### Finding the thickness of a film with (10-10) faces that gives PtTeSe (P-3m1) a chosen mean nearest-neighbour distance

We want to know at which thickness of a film with (10-10) faces the mean nearest-neighbour distance of PtTeSe (P-3m1) reaches 2.5715 Å, within 0.0010 Å. We answer this with PBEsol calculations in the unnamed code. Runs are available at 6.8, 10.2, 13.6 and 17 Å and at no other settings.

The search opens with a run at 10.2 Å, which gives 2.5621 Å.
That is below the target. To learn which way to go we need a second point, and at 17 Å the result is 2.5752 Å.
The target is bracketed by the runs at 10.2 Å and 17 Å. A run at 13.6 Å, in between, gives 2.5709 Å.
That is within the tolerance, and the search stops here, after three runs in total.

The following table gathers the runs described above, kept in the order in which they were done.

```
thickness (Å)  mean nearest-neighbour distance (Å)
10.2                                        2.5621
17                                          2.5752
13.6                                        2.5709
```